This search goes through 12 crystals of space group Immm one at a time, calculating the shear modulus with PBEsol in the unnamed plane-wave code, until one reaches 249.49 GPa within 8.00 GPa.

The table below gives the volume per atom of every candidate, taken from earlier calculations.

<table>
<tr><th>candidate</th><th>volume per atom (Å³)</th></tr>
<tr><td>Y2Sc3N5</td><td>12.43</td></tr>
<tr><td>Li9Bi2Sb</td><td>17.95</td></tr>
<tr><td>Nb2NiSi2</td><td>13.97</td></tr>
<tr><td>In2Se3</td><td>26.04</td></tr>
<tr><td>ZrTiGe2O8</td><td>10.53</td></tr>
<tr><td>Si3SnO8</td><td>8.92</td></tr>
<tr><td>Na3Ag2Cl5</td><td>21.10</td></tr>
<tr><td>Mg3ZnF8</td><td>11.14</td></tr>
<tr><td>Ba2SrS3</td><td>30.04</td></tr>
<tr><td>Ta2NbC3</td><td>10.97</td></tr>
<tr><td>VPd2</td><td>13.85</td></tr>
<tr><td>MoB4</td><td>8.38</td></tr>
</table>

Previous results suggest that, for crystals of space group Immm, the shear modulus is mostly lower where the volume per atom is larger. Candidates are picked with this in mind. The first candidate is Y2Sc3N5, and its shear modulus comes out as 143.37 GPa. The value falls short, so we pick Si3SnO8, with a smaller volume per atom of 8.92 Å³. Result: 148.84 GPa. Below target, hence a candidate with a smaller volume per atom: MoB4, with 8.38 Å³, giving 252.16 GPa. That matches the target of 249.49 GPa. Search closed after three runs.